# Adjusting biaxial strain in the (0001) plane to obtain a given density for AlGa6As4P3 (R3m)

At which biaxial strain in the (0001) plane does the density of AlGa6As4P3 (R3m) reach 4.428 g/cm³, within 0.010 g/cm³? Calculations with SevenNet-l3i5 in SevenNet are used to answer this. Calculations are available at -1, 0, +1 and +2 % and at no other settings.

We begin at −1 %, where the calculation yields 4.496 g/cm³.

The value so far is too high. Since stretching a crystal usually lowers its density, the next setting is +1 %, which gives 4.368 g/cm³.

The linear estimate from the last two runs is about +0.1 %, and the nearest available setting, 0 %, yields 4.431 g/cm³.

Since this falls within the tolerance, the search is complete.